### Adjusting share of Li replaced by Na to reach a chosen mean nearest-neighbour distance in LiF (rock salt)

I wanted to find the share of Li replaced by Na at which the mean nearest-neighbour distance of LiF (rock salt) reaches 2.28 Å, within 0.01 Å, using PET-MAD-S 1.6+D3(BJ) calculations in UPET 0.3.1. Only the settings 0, 33.3, 66.7 and 100 % are open to me for calculations.

I started at 0 % and obtained 1.99 Å. I started at the end of the available range and got a value that was too low. That leaves only the settings on one side, and I continued with 66.7 %, which gave 2.14 Å. The last step went the right way but not far enough, so I ran 100 % next. It gave 2.28 Å. The result lies within the tolerance of the target, so no further runs are needed.